The question is at which strain along [0001] under uniaxial stress the volume per atom of TaNbWC3 (P3m1) reaches 10.67 Å³, within 0.01 Å³. I answered it with PBEsol calculations in GPAW. Any run would have to use one of -2.25, -1.5, -0.75 and 0 %.

I started at 0 %. That gives 10.71 Å³.

Right now the value is too high. Since stretching a crystal usually gives it more volume, I moved to -0.75 %. The value there is 10.67 Å³.

That result meets the target within the tolerance. No further runs are needed.